**Finding the strain along [001] under uniaxial stress that gives Ga2AsP (Cm) a chosen volume per atom**

For Ga2AsP (Cm), the volume per atom should reach 21.301 Å³, within 0.020 Å³. The task is to find the strain along [001] under uniaxial stress at which this happens. Each run is a PBEsol calculation in VASP. The set of possible settings is -1.6, -0.8, 0, +0.8 and +1.6 %, and no others can be run.

At +0.8 %, the first run gives 21.392 Å³. So far the result is too high. Since stretching a crystal usually gives it more volume, the next setting should be -0.8 %. The run with -0.8 % gives 21.237 Å³. A straight line through the last two runs reaches the target at about -0.14 %. The nearest available setting is 0 %. It gives 21.314 Å³. The result matches 21.301 Å³ within the tolerance. So the search stops after three runs.